The aim of this series of runs is to find the pressure at which the mean nearest-neighbour distance of GaMo3 (Pm-3n) reaches 2.5396 Å, within 0.0008 Å. Each run is a PBE calculation in GPAW 26.7.0. Calculations in this data set can be run only at 0, 1.5, 3 and 4.5 GPa, and no intermediate settings are available.

The search begins at 0 GPa, where the result is 2.5554 Å. The value so far was too high, and since pressure usually brings the atoms closer together, the search moved to 1.5 GPa, which gave 2.5499 Å.

A linear estimate from the last two runs places the target near 4.3 GPa, so the next run is made at the nearest available setting, 4.5 GPa. It yields 2.5393 Å. The run at 4.5 GPa gives 2.5393 Å, which meets the target of 2.5396 Å. In all, three runs were needed.